The aim is the pressure giving In2NiCu2Ag (P-6m2) a volume per atom of 16.3 Å³, within 0.1 Å³, found by PBE calculations in VASP 6.6.1. Values exist only at 0, 1.5, 3 and 4.5 GPa, with no intermediate settings.

Run one, at 3 GPa, gives 15.9 Å³. The value so far is too low. Since pressure lowers the volume per atom, the next run uses 1.5 GPa, which gives 16.1 Å³.

By a straight line through the two latest runs, the target lies at about 0.0 GPa, so 0 GPa is next, giving 16.4 Å³. The result matches the target of 16.3 Å³ within the tolerance, so the search ends after three runs.